At which biaxial strain in the (0001) plane does the strain normal to the plane of Fe3Co4Ni2Si3 (P-3m1) reach -1.05 %, within 0.10 %? I answer this question with MACE-MPA-0 calculations in MACE. I can only run the calculation at the following settings: -2, -1, +1 and +2 %.

The first run, at -1 %, gives 0.67 %.

My result is too high at this point. Since a crystal that is stretched in a plane usually gets thinner across it, the next setting should be +1 %. It gives -0.59 %.

If I draw a straight line through the last two results, it meets the target near +1.7 %. I run the closest available setting, +2 %, and obtain -1.11 %.

That meets the tolerance, and the search is complete.

The table below lists all the runs I have just described, in the order in which I made them.

```
strain (%),normal strain (%)
-1,0.67
1,-0.59
2,-1.11
```